For MoS2 (P6_3/mmc), the number of layers giving a band gap of 1.8 eV within 0.1 eV is located with PBE+D3(BJ) calculations in VASP. Computations were restricted to 1, 2, 3 and 5 layers.

The calculation at 3 layers comes first and gives 1.0 eV.

The value is too low. Since a single run gives no direction, a second run follows at 5 layers, giving 0.9 eV.

Wrong direction, so we turn to 2 layers, on the other side, which gives 1.2 eV.

Since the last step fell short, the run at 1 layer, further in the same direction, follows and gives 1.8 eV.

This is within tolerance of the target, and the search ends.